The aim is to identify, among 14 crystals that contain nitrogen, one with a Debye temperature of 463 K within 10 K, and to this end the candidates are calculated one at a time with PET-OMAD-S in UPET. The mean atomic mass of each candidate is already known and is listed in the table below.

```
candidate,structure,mean atomic mass (u)
LuScInN3,Imm2,62.79
Zr2Hf3N5,Immm,78.80
Hf3InN4,Pm-3m,88.29
InN,rock salt,64.41
ZrMoN2,P4/mmm,53.80
MgZr2IN3,P4/mmm,53.67
HfNb5C3N3,Cm,60.09
ZrTi4N5,R-3m,35.27
Sr2CaBiN,P4/mmm,87.66
Al2AsN,P-4m2,35.72
AlGa2In3N6,Cm,49.58
Sc2HfN3,Immm,51.74
Al2PN,P-4m2,24.74
Ga4SbN3,P-43m,55.33
```

Among crystals that contain nitrogen, a higher mean atomic mass has mostly gone together with a lower Debye temperature in earlier results, which provides a guide for the search.

The first crystal calculated is ZrMoN2, which gives 589 K.

With the value too high, the next choice is Zr2Hf3N5, which has a higher mean atomic mass of 78.80 u and gives 529 K.

The result lies above the target, so the next candidate should have a higher mean atomic mass. This is Hf3InN4, whose mean atomic mass is 88.29 u, and it yields 469 K.

It follows that this is the crystal being looked for, found after three runs.